Calculations with rev-vdW-DF2 in VASP locate the biaxial strain in the (001) plane that brings the in-plane stress of Ge4TeSeS2 (Pm) to 1.5 GPa, within 0.2 GPa. Values exist only at -2, -1, +1 and +2 %, with no intermediate settings.

The first run, at +1 %, gives 0.9 GPa.

It is known that more stretching needs more tensile stress. As the value obtained so far is too low, +2 % is chosen next and yields 1.5 GPa.

The result matches the target of 1.5 GPa within the tolerance, so the search ends after two runs.